## Matching a desired band gap within a set of crystals of space group Cm that contain sulfur

Suppose we need a crystal with a band gap of 0.83 eV, within 0.02 eV, from a set of 12 crystals of space group Cm that contain sulfur. Calculations with PBE+D3(BJ) in CP2K are done for one candidate after another. We begin from the mean nearest-neighbour distance of each candidate, known from earlier calculations and shown in the table below.

\begin{tabular}{lr}
\hline
candidate & mean nearest-neighbour distance (Å) \\
\hline
Zn3CdTe2SeS & 2.49 \\
Cd6TeSe2S3 & 2.60 \\
Sn2SeS3 & 2.63 \\
Cd3TeSeS & 2.63 \\
Cd3SeS2 & 2.57 \\
In6TeSe3S2 & 2.63 \\
Zn4TeS3 & 2.37 \\
BiSbS3 & 2.58 \\
SnSeS & 2.66 \\
InBiS3 & 2.61 \\
Ge2Se3S & 2.33 \\
Li3PSe3S & 2.25 \\
\hline
\end{tabular}

The choice is guided by a trend seen in earlier results for crystals of space group Cm that contain sulfur: a larger mean nearest-neighbour distance mostly comes with a smaller band gap.

The first candidate is In6TeSe3S2, and its band gap comes out as 0.44 eV. Being below the target, this points to a smaller mean nearest-neighbour distance, so we try Cd3SeS2 at 2.57 Å. It yields 0.82 eV. This crystal is the one we were looking for, found after two runs.